Among 9 crystals of space group C222_1, I look for one with a longitudinal speed of sound of 6.0 km/s, within 0.1 km/s, calculating one candidate at a time with PET-MAD-S 1.6 in UPET.

Here is the volume per atom for each candidate, as known from earlier calculations.

```
candidate   volume per atom (Å³)
AlGaInSb2P                27.744
AlGa2AsN2                 14.301
BaCaSi4                   23.309
Al3AsP2                   21.288
Si4GeSn                   22.779
AlGa2Sb2As                26.836
In3SbP2                   28.470
Si2Ge3Sn                  23.572
BaSrSi4                   24.304
```

I let earlier results for crystals of space group C222_1 guide the choice. In those, the longitudinal speed of sound is mostly lower where the volume per atom is larger. For In3SbP2, the first candidate, the longitudinal speed of sound comes out at 4.2 km/s. Since the result lies below the target, I pick Al3AsP2, whose volume per atom is smaller at 21.288 Å³. It gives 6.9 km/s. The linear estimate from the last two results points to a volume per atom of about 23.682 Å³. Si2Ge3Sn is nearest among those left, with 23.572 Å³, and comes out at 5.1 km/s. A linear estimate places the target at a volume per atom near 22.430 Å³. Among the remaining crystals, Si4GeSn with 22.779 Å³ is closest. It gives 6.0 km/s. This lies within the tolerance, so the search ends with this crystal after four runs.